## Dependence of the density of SnBi2Sb2Te7 (P-3m1) on pressure

Calculations with PET-OMat-S+D3(BJ) in UPET serve to find the pressure that brings the density of SnBi2Sb2Te7 (P-3m1) to 7.314 g/cm³, to within 0.010 g/cm³. Calculations are available only at 0, 0.5, 1 and 1.5 GPa, so the answer must be chosen from these settings.

In the first run, at 0 GPa, the value obtained is 7.130 g/cm³.

The value so far is too low. Since pressure raises the density, the next run uses 1 GPa, which gives 7.316 g/cm³. The target of 7.314 g/cm³ is thereby reached within the tolerance, after two runs in total.